### Screening crystals that contain titanium for a target formation energy

The search covers 10 crystals that contain titanium. The target is a formation energy of −1.19 eV/atom with a tolerance of 0.04 eV/atom, and each candidate is calculated singly with SOGGA in VASP 6.6.1.

Previous calculations have determined the volume per atom of all candidates. The table gives these results.

| candidate | volume per atom (Å³) |
|---|---|
| Zr4Ti4Ag3Hg (I4mm) | 18.6 |
| TiNbCN (P4mm) | 10.2 |
| Ti2Ta2CN (P3m1) | 12.9 |
| HfTi5Si4 (P4/m) | 15.2 |
| Zr4Ti4CuAg3 (I4mm) | 18.0 |
| Ti3Si2 (P4/mbm) | 14.7 |
| Zr4Ti4Ag3Au (I4mm) | 18.3 |
| Ti4CN2 (I-4m2) | 10.7 |
| TiMnCo4Sn2 (P4/nmm) | 13.1 |
| TiCo3 (Cu3Au type) | 11.0 |

For crystals that contain titanium, those with a larger volume per atom have mostly shown a higher formation energy in earlier results. The choice of the next candidate follows this pattern. The search starts with Zr4Ti4Ag3Au, which gives −0.15 eV/atom. The result is above the target. Moving to a smaller volume per atom leads to TiCo3, whose volume per atom is 11.0 Å³. The calculation gives −0.28 eV/atom. Since the result is too high, a candidate with a smaller volume per atom is chosen. TiNbCN has a volume per atom of 10.2 Å³ and gives −1.20 eV/atom. This crystal is therefore the one sought, and the search ends.